**Finding the biaxial strain in the (001) plane that gives SrTiO3 (cubic perovskite) a target density**

Using PBEsol in VASP, the biaxial strain in the (001) plane was adjusted from run to run to bring the density of SrTiO3 (cubic perovskite) to 5.099 g/cm³, within 0.008 g/cm³. The available settings are limited to -0.75, 0, +0.75 and +1.5 %.

At +1.5 %, the starting point, the result is 5.044 g/cm³. The current value is too low, and stretching a crystal usually lowers its density. The search therefore continued with 0 %, which produced 5.153 g/cm³. From a linear estimate the target should lie at roughly +0.74 %. The run is made at +0.75 %, the closest available setting, and returns 5.098 g/cm³. This is within the tolerance of the target, so the search ends here.